### Search over biaxial strain in the (001) plane for a target minimum direct gap in LiInO2 (I4_1/amd)

The aim here is to find the biaxial strain in the (001) plane at which LiInO2 (I4_1/amd) has a minimum direct gap of 2.471 eV, within 0.010 eV. The minimum direct gap was calculated with LDA in SIESTA. The setting can take only the values 0, +1.2, +2.4 and +3.6 %, and no other values were available for the calculations.

Starting at 0 %, we obtain 2.575 eV. Because the first run was made at an extreme setting and its value came out too high, the search can move in one direction only. With +1.2 %, the result is 2.466 eV. The result falls within the tolerance, which completes the search after two runs. An interpolation between the runs places the exact target of 2.471 eV at about +1.14 %.